### Dependence of the mean nearest-neighbour distance of HfPbO3 (cubic perovskite) on the pressure

The question here is which pressure gives HfPbO3 (cubic perovskite) a mean nearest-neighbour distance of 2.20 Å, within 0.01 Å. It is answered by a series of PBE calculations in Quantum ESPRESSO. Calculations are available only at the settings 0, 4, 8 and 16 GPa.

Starting at 8 GPa, the calculation produces 2.22 Å. At this stage the value was too high. It is known that pressure usually brings the atoms closer together. The search therefore turned to 16 GPa, and the result was 2.19 Å. This is close enough to the target of 2.20 Å, and the search stops.